### Finding the share of Se replaced by S that sets the formation energy of ThSe3 (P2_1/m)

The task is to find the share of Se replaced by S at which ThSe3 (P2_1/m) has a formation energy of -1.69 eV/atom, within 0.02 eV/atom. Each trial is an rVV10 calculation in the unnamed code. The settings at which a run can be made are 0, 33.3, 50, 83.3 and 100 %, and none besides.

Starting at 50 %, the result is -1.50 eV/atom. Too high so far. To learn which way the value moves, we add a run at 0 %, which yields -1.34 eV/atom. This was a step in the wrong direction. A run at 83.3 %, on the other side, returns -1.64 eV/atom. The straight line through the last pair of points crosses the target at about 97 %, so the next run is at 100 %, the nearest setting. It yields -1.69 eV/atom. This meets the target of -1.69 eV/atom within the tolerance, and the search ends after four runs.